So for Al3NiPt (P3m1), we're looking for the pressure where the density comes out at 8.22 g/cm³, within 0.03 g/cm³. The runs are r2SCAN, done in VASP. The choices are 0, 4, 8, 12 and 16 GPa. Those are the only settings we can run.

At 0 GPa, the result is 7.53 g/cm³. That's our starting point. Right now we are too low. Here is the physics: pressure raises the density. That points to 8 GPa. The result is 7.89 g/cm³. The straight line through the last two results reaches the target near 15.3 GPa. So next is 16 GPa, the closest we have. That gives 8.20 g/cm³. This one is within the tolerance. So we are finished. It took three runs.

The table below lists every run so far, in order.

```
pressure (GPa)  density (g/cm³)
0                          7.53
8                          7.89
16                         8.20
```